# The band gap of Hg2ICl (I4mm) as a function of strain along [110] under uniaxial stress

I looked for the strain along [110] under uniaxial stress at which Hg2ICl (I4mm) has a band gap of 2.82 eV, allowing 0.01 eV either way, and used GLLB-SC in GPAW for every run. Before these calculations, the crystal structures were relaxed with r2SCAN+D3(BJ). The available settings are 0, +1, +2 and +3 %. No runs are possible between or beyond these values.

I started at 0 %, which gave 2.66 eV. Starting from the extreme setting gave a result below the target, so there was only one direction left to go. I moved to +2 %, and the result was 2.77 eV. The last two runs put the target at about +2.9 % on a straight line. At +3 %, the nearest available setting, I got 2.82 eV. Since this lies within the tolerance, no further runs were needed. The search took three runs in total.